**Finding the number of layers for a set minimum direct gap in AlHO2 (Cmc2_1)**

At which number of layers does the minimum direct gap of AlHO2 (Cmc2_1) come to 4.98 eV, within 0.01 eV? Calculations with PBEsol+D3 in GPAW 26.7.0 answer this. The geometries rest on a prior relaxation with r2SCAN+D3(BJ), a different method from the one used for the values. Runs are possible at 1, 2, 3 and 5 layers only.

At 5 layers, the first calculation gives 5.21 eV. The first result, from a setting at the end of the range, lies above the target. The remaining settings all lie on one side, and the search picks 3 layers from them. This run returns 5.18 eV. The direction is right, the step too small. The next run, at 2 layers, gives 5.13 eV. The step went the right way and stopped short, so the run at 1 layer, further along, follows and gives 4.98 eV. This result is close enough to 4.98 eV, and the search ends after four runs.